For Cs2Pb2Br3Cl3 (R-3m), the biaxial strain in the (0001) plane is to be found at which the mean nearest-neighbour distance equals 3.1578 Å within 0.0008 Å. Runs are made with rev-vdW-DF2 in CP2K. The available settings are restricted to -1, 0, +1 and +2 %.

The first run, at 0 %, gives 3.1540 Å. The current value being too low, the next setting is taken on the side indicated by the fact that stretching a crystal usually moves its atoms apart. At +1 %, 3.1555 Å is found. On a straight line through the last two results the target lies near +2.5 %. This is approximated by +2 %, which gives 3.1579 Å. The tolerance is met, and no further runs are needed. In all, three runs were made.